### The band gap of crystals that contain oxygen: finding a match to a target

Among 11 crystals that contain oxygen, one with a band gap of 1.99 eV, within 0.20 eV, is sought. Candidates are calculated one at a time with HSE06@PBE in GPAW. The structures were relaxed beforehand with PBEsol. For all candidates the mean atomic mass is known beforehand:

```
candidate	mean atomic mass (u)
CaLi2Nb2O7 (Cmcm)	29.3
LiTa2AgO6 (R3)	57.3
ZrO2 (rutile)	41.1
InPb2SbO6 (P4/mmm)	74.7
AlGaB2O6 (R-3)	21.4
Li8Se3O (Pm-3m)	25.7
CaAs2O6 (P-31m)	31.8
Mg2HfSiO6 (Cc)	35.1
Si3GeO8 (P-4m2)	23.7
ZrSnPb2O6 (Pmm2)	72.0
Ba3CdSn4O12 (Pmm2)	59.6
```

The choice is guided by earlier results for crystals that contain oxygen: where the mean atomic mass is higher, values of band gap are mostly lower.

First comes Li8Se3O, which gives 3.34 eV. This is more than the target, which points toward a higher mean atomic mass. ZrO2, with 41.1 u, gives 5.61 eV. The step to ZrO2 went away from the target despite the rule of thumb. Since the mean atomic mass is not all that counts, the search goes on. With the result above the target, we try ZrSnPb2O6, whose mean atomic mass of 72.0 u is higher. Its result is 3.41 eV. The value is too high, so InPb2SbO6 is tried next for its higher mean atomic mass of 74.7 u. It gives 1.95 eV. That meets the target of 1.99 eV, and the search stops after four runs.